### Bi3SbTe6 (single layer): finding the share of Te replaced by Se that gives the wanted lattice parameter b

Question: at which share of Te replaced by Se does the lattice parameter b of Bi3SbTe6 (single layer) reach 7.380 Å, within 0.020 Å? Calculations with SevenNet-l3i5 in SevenNet are used to find out. The available settings are 0, 33.3, 50, 83.3 and 100 %, and no others can be run.

Run 1, at 100 %, yields 7.221 Å.

First run used the outermost setting, and the value was too low. That leaves settings on one side only. Next: 83.3 %, which gives 7.285 Å.

On a linear estimate the target lies at about 59 %. The closest setting that can be run is 50 %: 7.377 Å.

Target reached, and the search ends after three runs.